Using the unnamed code with r2SCAN+D3(BJ)-ATM, the workflow calculates the defect formation energy of 12 point defects in crystals that contain gallium one by one until it finds a value of 8.454 eV, within 0.300 eV.

The following table gives the maximum shift of a host atom of the candidates, taken from calculations made earlier.

| candidate | crystal structure | defect | max. shift of a host atom (Å) |
|---|---|---|---|
| Ga3InSb3As | Amm2 | Cu interstitial, cell of 33 atoms | 0.181 |
| Al3GaO6 | Cm | O vacancy (site 5 of 6), cell of 39 atoms | 0.197 |
| AlGaInSb3 | Imm2 | In-on-Ga antisite, cell of 30 atoms | 0.146 |
| Ga3InSeS3 | P3m1 | Se vacancy, cell of 31 atoms | 0.186 |
| Ga8Se5S3 | P3m1 | S vacancy (site 1 of 3), cell of 47 atoms | 0.235 |
| ScGa2N3 | P6_3mc | F interstitial, cell of 49 atoms | 0.127 |
| GaIn5Sb2P4 | C222 | In vacancy (site 3 of 3), cell of 23 atoms | 0.234 |
| Ga3InCu4O8 | P2/m | Cu vacancy (site 1 of 2), cell of 31 atoms | 0.087 |
| GaInSeS | P3m1 | Se vacancy (next to 3 Ga), cell of 31 atoms | 0.135 |
| Al3Ga2InN6 | Pm | Ga interstitial, cell of 25 atoms | 1.371 |
| Ga3AsP2 | Cm | Li interstitial, cell of 37 atoms | 0.069 |
| Ga2AsP | Pm | P vacancy (site 2 of 3), cell of 23 atoms | 0.325 |

Earlier results for point defects in crystals that contain gallium indicate that a larger maximum shift of a host atom mostly goes with a higher defect formation energy, and the workflow uses this to choose among the candidates.

Beginning with the Li interstitial in Ga3AsP2, the workflow obtains a defect formation energy of 0.624 eV. This is too low, so the next candidate should have a larger maximum shift of a host atom. The choice is the Ga interstitial in Al3Ga2InN6, whose maximum shift of a host atom is 1.371 Å, and it gives 8.343 eV. Since the result lies within the tolerance around the target of 8.454 eV, this crystal is the one sought, and the search is complete.